We searched 10 crystals of three elements for a crystal whose Debye temperature equals 448.24 K to within 10.00 K, calculating one candidate at a time with PBEsol in the unnamed code.

The mean nearest-neighbour distance of each candidate, known from earlier calculations, is listed below.

```
candidate             mean nearest-neighbour distance (Å)
Mg3ZnAg2 (P6_3/mmc)                                 2.682
VPtSi (half-Heusler)                                2.460
Al2CuAg (P-6m2)                                     2.610
ZrHf3N4 (I4/mmm)                                    2.246
Al2CoRh (C2/m)                                      2.493
ScInN2 (Imma)                                       2.253
Zr2VN3 (I4/mmm)                                     2.149
KAsO2 (R-3m)                                        2.327
Al2NiRh (C2/m)                                      2.502
ScIn3N4 (P3m1)                                      2.129
```

Among crystals of three elements, earlier results showed that the Debye temperature was mostly lower where the mean nearest-neighbour distance was larger, and candidates were chosen accordingly. The initial candidate, Al2CuAg, gave a Debye temperature of 351.56 K. The result was too low, so a crystal with a smaller mean nearest-neighbour distance was chosen next: Al2CoRh, with a mean nearest-neighbour distance of 2.493 Å. It gave 454.51 K. This crystal was therefore the one sought, and the search ended.